Using VASP 6.6.1 with PBE+D3(BJ), I searched for the biaxial strain in the (0001) plane at which the mean nearest-neighbour distance of Mo2TeSe3 (P3m1) comes to 2.5658 Å, within 0.0020 Å. The runs are limited to the following settings: -1.2, 0, +1.2 and +2.4 %.

At 0 % the result is 2.5624 Å. Stretching a crystal usually moves its atoms apart. Given that the value is too low, +1.2 % is the sensible next setting, and it gives 2.5705 Å. The target of 2.5658 Å lies between the results for 0 % and +1.2 %, which are neighbouring settings, but neither result is within the tolerance. The closest is 0 %, with 2.5624 Å. A straight line between the two results reaches the target at about +0.5 %.